What pressure brings the mean nearest-neighbour distance of CdSnO2 (P2_1/m) to 2.140 Å, within 0.002 Å? This was settled by calculations with PBE, using VASP 6.6.1. No runs can be made at settings other than 0, 2, 4 and 8 GPa.

A first run was made at 0 GPa and gave 2.152 Å. It is known that pressure usually brings the atoms closer together. With the current value too high, the search was therefore moved to 2 GPa, where 2.139 Å was found.

This lies within the tolerance, and the search was stopped after two runs. By interpolation between the runs, exactly 2.140 Å would be reached at about 1.85 GPa.